# Matching a target minimum direct gap within crystals that contain gallium

Sought is a crystal among 12 crystals that contain gallium whose minimum direct gap lies within 0.080 eV of 3.661 eV. Calculations use PBE0@PBE in GPAW 26.7.0, one candidate after another. The crystal structures were relaxed beforehand with another method, PBEsol. Each candidate's mean atomic mass is listed here:

| candidate | structure | mean atomic mass (u) |
|---|---|---|
| AlGaIn2Sb4 | P-4m2 | 101.7 |
| GaAl3As4 | P-4m2 | 56.3 |
| AlGa2N3 | Cc | 34.7 |
| Ga5SbAs2P2 | Cm | 68.2 |
| GaN | zinc blende | 41.9 |
| Al5Ga2As7 | C2 | 57.1 |
| Al3Ga2InP6 | Pm | 43.4 |
| Ga3SbAsP | Cm | 72.8 |
| Ga2AsP | P3m1 | 61.3 |
| Y2GaN3 | I4/mmm | 48.3 |
| Al5GaSb6 | Pm | 77.9 |
| Al3GaSb4 | P-4m2 | 79.7 |

Guide for the choice: in earlier results for crystals that contain gallium, the minimum direct gap is mostly smaller where the mean atomic mass is higher. The search begins with AlGa2N3, which gives 4.485 eV. That is too high, so a crystal with a higher mean atomic mass comes next: GaAl3As4, with a mean atomic mass of 56.3 u. It gives 2.711 eV. A straight line through the last two results puts the target at a mean atomic mass of about 44.7 u. Of the crystals left, Al3Ga2InP6 comes nearest (43.4 u) and gives 2.857 eV. Since the value is too low, the search moves to a lower mean atomic mass. The choice is GaN (41.9 u), which gives 3.668 eV. Match found. The search is complete after four runs.